Identifying a crystal with a specified band gap among crystals of three elements

Among 8 crystals of three elements, we searched for one with a band gap of 2.02 eV to within 0.08 eV. Each candidate was calculated in turn with WC as implemented in SIESTA.

The mean nearest-neighbour distance of each candidate is known from earlier calculations and is listed below.

| candidate | mean nearest-neighbour distance (Å) |
|---|---|
| In2Au3Bi (C2/m) | 2.92 |
| Pt4Pb7Sb (R3) | 2.75 |
| Si7GeSn4 (Cm) | 2.47 |
| NaLiS2 (P6_3/mmc) | 2.45 |
| Li8SeS3 (Pm-3m) | 2.50 |
| KTaO3 (cubic perovskite) | 2.16 |
| BaTiO3 (Amm2) | 2.08 |
| AlInSe3 (R-3) | 2.59 |

Earlier results for crystals of three elements show that those with a larger mean nearest-neighbour distance mostly have a smaller band gap. This trend guides the choice of candidates. Si7GeSn4 was calculated first and gave a band gap of 0.00 eV. To raise the result, the next candidate needed a smaller mean nearest-neighbour distance. BaTiO3, with 2.08 Å, gave 2.02 eV. It is therefore the crystal that was looked for. The search required two runs.